Using SevenNet-0 in SevenNet 0.13.0, the share of Ti replaced by Hf is varied until the density of TiN (WC type) lies within 0.400 g/cm³ of 10.840 g/cm³. Runs are possible at 0, 33.3, 66.7 and 100 % only, so the answer has to be one of these settings.

At 0 %, the first run yields 5.173 g/cm³.

Starting at the edge of the range produced a result that was too low. The search therefore continues on the one remaining side with 33.3 %, for which the calculation gives 8.271 g/cm³.

Drawing a straight line through the last two results puts the target at about 61 %. Of the available settings, 66.7 % is nearest, and it gives 10.912 g/cm³.

Here the target of 10.840 g/cm³ is met within the tolerance, after three runs in total.

For reference, each run described above appears in the following table, in order of execution.

\begin{tabular}{lr}
\hline
share replaced (\%) & density (g/cm³) \\
\hline
0 & 5.173 \\
33.3 & 8.271 \\
66.7 & 10.912 \\
\hline
\end{tabular}